We search for the biaxial strain in its plane that brings the minimum direct gap of Ge4Te2SeS (single layer) to 0.75 eV, within 0.01 eV, using LDA calculations in FLEUR. The crystal structures were relaxed beforehand with rev-vdW-DF2. Runs can be made at 0, +1, +2 and +3 % and at no other settings.

The run at +3 % comes first and gives 0.78 eV. With the value of the first run too high at the extreme setting, the search can proceed in one direction only. It continues with +1 %, giving 0.67 eV. By linear estimate from the last two runs, the target lies at about +2.5 %. The run at +2 %, the nearest setting available, gives 0.73 eV. None of the available settings meets the target. The results for +2 % and +3 %, which are neighbours, enclose 0.75 eV but both lie outside the tolerance. Of the two, +2 % is closer, with 0.73 eV. Linear interpolation gives an estimate of about +2.4 %.